# Finding the biaxial strain in the (001) plane that gives Cr2CuS4 (I4_1/amd) a chosen strain normal to the plane

At what biaxial strain in the (001) plane does the strain normal to the plane of Cr2CuS4 (I4_1/amd) reach 1.6 %, within 0.2 %? We answer this with calculations using PBEsol in VASP 6.6.1. Only the following settings are available for runs: -2, -1, +1 and +2 %.

A first calculation at -1 % yields 1.0 %.

Our current result is too low. We know that a crystal that is stretched in a plane usually gets thinner across it, and this tells us to move to -2 %. There the value is 2.0 %. Between -2 % and -1 %, which are adjacent settings, the result crosses the target of 1.6 %. Neither of them is within the tolerance, however. Of the two, -2 % comes closest with 2.0 %. Drawing a straight line between the two results, we would expect the target at about -1.6 %.